### Which of the crystals of three elements has the wanted density

We search 11 crystals of three elements for one with a density of 6.699 g/cm³. A deviation of up to 0.200 g/cm³ is accepted. Each candidate is calculated in turn with PBEsol in VASP.

The mean atomic mass of all candidates is already available. It is listed below.

| candidate | structure | mean atomic mass (u) |
|---|---|---|
| Mg5Cd2O7 | R-3m | 32.7 |
| NbWMo2 | Cmmm | 117.2 |
| MgHg4S5 | I-4 | 98.7 |
| In6Au2Sn | P-3m1 | 133.5 |
| Sr2SeS | R-3m | 71.6 |
| Mg2MnSe3 | Immm | 56.7 |
| K3LiF4 | Pm-3m | 25.0 |
| SrSnO3 | P4/mbm | 50.9 |
| TiAlRu | I4mm | 58.6 |
| V5W2N7 | P-6m2 | 51.5 |
| Ga4InSb5 | I-4m2 | 100.3 |

For crystals of three elements, earlier results link mean atomic mass and density. When the mean atomic mass is higher, the density is mostly higher as well. This guides the search. The first candidate is Mg2MnSe3. Its density comes out at 4.768 g/cm³. Since the result is too low, the next candidate has a higher mean atomic mass. It is MgHg4S5, whose mean atomic mass is 98.7 u. The calculation gives 6.593 g/cm³. This is within the tolerance of the target. This crystal is the one we were looking for.